Among 12 crystals that contain niobium, which one has a mean nearest-neighbour distance of 1.95 Å, within 0.02 Å? Calculations with LDA in VASP check one candidate at a time. For every candidate, the mean atomic mass is already available:

```
candidate  structure  mean atomic mass (u)
NbS2        P6_3/mmc                  52.3
Hf2NbCN2       P-3m1                  81.7
Nb2Co5Ir        Amm2                  84.1
NbP           I4_1md                  61.9
TaNb4N5         R-3m                  62.3
Nb2W2Se7S       P3m1                  94.9
K2TaNbO6        P4mm                  44.8
NbVO4          P-4m2                  34.6
NbBiC2        P6_3mc                  81.5
TaNbW2Se8       Cmmm                 106.1
NbAlPtRu        P4mm                 104.0
NbSi2           Cmcm                  49.7
```

The rule for crystals that contain niobium is simple. A higher mean atomic mass mostly comes with a larger mean nearest-neighbour distance. So mean atomic mass guides the search. We begin with TaNb4N5 and get 2.17 Å. Above the target. The next candidate, K2TaNbO6, has a lower mean atomic mass of 44.8 u. It gives 2.13 Å. The result is above the target. We pick a crystal with a lower mean atomic mass. This is NbVO4, at 34.6 u. It gives 1.96 Å. This crystal matches the target. The search ends.